### Biaxial strain in the (001) plane required for a target electronic permittivity in NbCu3S4 (P-43m)

The biaxial strain in the (001) plane at which NbCu3S4 (P-43m) has an electronic permittivity of 7.022 (tolerance 0.020) is determined from a series of PBEsol calculations with Quantum ESPRESSO 7.5. Calculations are available only at -1.2, 0, +1.2 and +2.4 %.

The search begins at +2.4 % with a result of 6.587. Run 1 was placed at a boundary setting and returned a value below the target. All remaining candidates lie on one side of it. The next run, at 0 %, returned 6.863.

A straight line through the last two results puts the target near -1.4 %. At -1.2 %, the nearest setting available, the value is 7.028. The deviation from the target 7.022 is within the tolerance, so the search stops here.